### Tuning CsBiF6 (R-3) to a wanted in-plane stress by varying the biaxial strain in the (0001) plane

To find the biaxial strain in the (0001) plane that brings the in-plane stress of CsBiF6 (R-3) to -0.24 GPa (within 0.02 GPa), I ran a series of PBE calculations with VASP 6.6.1. For this one, runs can be done at -1, -0.5, +0.5 and +1 % and nowhere in between.

Starting at +1 %, the run gives 0.21 GPa.

The value so far is too high. Since more stretching needs more tensile stress, the next setting to try is -0.5 %, and that gives -0.14 GPa.

Drawing a straight line through the last two points puts the target near -0.93 %. The closest setting I can use is -1 %, and it gives -0.25 GPa.

That meets the target within the tolerance, and the search ends here.